Using the unnamed code at the PBE level, we search for the volume per atom at which SiO2 (fluorite) attains a band gap of 2.14 eV, to within 0.02 eV. The settings considered here are limited to 6.631, 7.477, 7.738 and 8.007 Å³.

A first run is performed at 7.738 Å³ and gives 2.09 eV.

This falls short of the target, and a single run does not indicate the direction of change, so a second run is performed at 8.007 Å³, giving 1.78 eV.

As the last step went the wrong way, a run on the other side, at 6.631 Å³, is made. This yields 2.15 eV.

Agreement with 2.14 eV is thus achieved within the tolerance, concluding the search after three runs.

The interpolated setting for exactly 2.14 eV is approximately 6.815 Å³.